# Tuning the electron affinity of ZnH2O2 (P-3m1) by number of layers

For ZnH2O2 (P-3m1), the question was at which number of layers its electron affinity would equal 1.115 eV, to within 0.008 eV. Runs with HSE06@PBE in GPAW were made to answer it. Relaxation of the crystal structures had been carried out beforehand with r2SCAN+D3(BJ). Only the settings 1, 2, 3 and 4 layers were available for the runs.

The first run, at 3 layers, gave 1.131 eV.

The value lay above the target, but one run did not indicate the direction of change. A second run at 4 layers gave 1.112 eV.

The result lay within the tolerance of the target, so the search for 1.115 eV was complete after two runs.